This search looks for the pressure at which the mean nearest-neighbour distance of NaNO3 (R-3c) hits 1.4534 Å to within 0.0020 Å, using r2SCAN as implemented in VASP. Calculations can be done at 0, 2, 4, 6 and 8 GPa, and at no other setting.

The first run, at 2 GPa, gives 1.4695 Å. The value so far is too high. Since pressure usually brings the atoms closer together, the next setting to try is 4 GPa, which gives 1.4611 Å.

A linear estimate from the last two runs points to about 5.8 GPa. We run at the closest available setting, 6 GPa, and get 1.4544 Å. That meets the target of 1.4534 Å within the tolerance, so no further runs are needed.

The table below collects every run mentioned so far, kept in the order it was carried out.

```
pressure (GPa)  mean nearest-neighbour distance (Å)
2                                            1.4695
4                                            1.4611
6                                            1.4544
```